We determine the biaxial strain in the (0001) plane for which the density of ZnCdO2 (R3m) equals 5.945 g/cm³ within 0.007 g/cm³, and we do so by running PET-OMat-S calculations in UPET. Only the settings -1, -0.5, 0, +0.5 and +1 % are open to us for calculations.

We start at 0 % and obtain 5.966 g/cm³. So far the result is too high. We know that stretching a crystal usually lowers its density. This points to +1 %, which yields 5.897 g/cm³. A linear estimate from the last two points puts the target at about +0.30 %. The closest setting available is +0.5 %, and it yields 5.932 g/cm³. Settings 0 % and +0.5 % sit next to each other, and their results enclose 5.945 g/cm³. Neither one is close enough, so the search ends without a match. The nearest result comes from +0.5 % (5.932 g/cm³). Interpolating linearly between them gives about +0.31 %.